Suppose we need the density of AlP (zinc blende) to be 3.7 g/cm³, within 0.1 g/cm³. We find the share of Al replaced by In that achieves this by calculating with PBEsol in VASP at one setting after another. The calculations can only be run at the following settings: 0, 25, 50, 75 and 100 %.

The first run, at 100 %, gives 4.8 g/cm³. We started at the edge of the range of settings. That result was too high, which left only the settings on one side as candidates. Of these, 75 % came next, with a result of 4.3 g/cm³. A linear estimate from the last two runs puts the target at roughly 45 %. The nearest setting available is 50 %, and the run there yields 3.7 g/cm³. This meets the target within the tolerance, and the search stops here. All together, three runs were made.